A step-by-step search among crystals that contain zirconium for a target band gap

In this example we search among 12 crystals that contain zirconium. The goal is a band gap of 0.97 eV, within 0.04 eV. We run LDA calculations in Quantum ESPRESSO 7.5, one candidate after another. The structures used here were not relaxed with the same method. They were relaxed beforehand with r2SCAN+D3(BJ).

Before starting, look at the mean atomic mass. The table gives it for all candidates.

```
candidate   structure  mean atomic mass (u)
ZrSe2          P2_1/c                    83
Zr2TeSe2S        P3m1                    83
ZrSnTe4         P-3m1                   120
ZrTaW2S8         Pmm2                    75
ZrSnSe4         P-3m1                    88
Zr2TeSeS2          Pm                    76
ZrHfTeSeS2         Cm                    90
ZrBrN            Pmmn                    62
ZrS3           P2_1/m                    47
ZrHf2Se5S          Cm                    97
ZrSeS            P2/m                    67
ZrPt2S6         P-31m                    75
```

We can use earlier results for crystals that contain zirconium. In these, a higher mean atomic mass usually comes with a smaller band gap. So the mean atomic mass helps us choose. We start with ZrSeS. The calculation gives 0.33 eV. The result is below what we want. We turn to ZrS3, which has a lower mean atomic mass of 47 u. Its calculation gives 0.95 eV. Here we have found the crystal we were looking for. No more candidates need checking.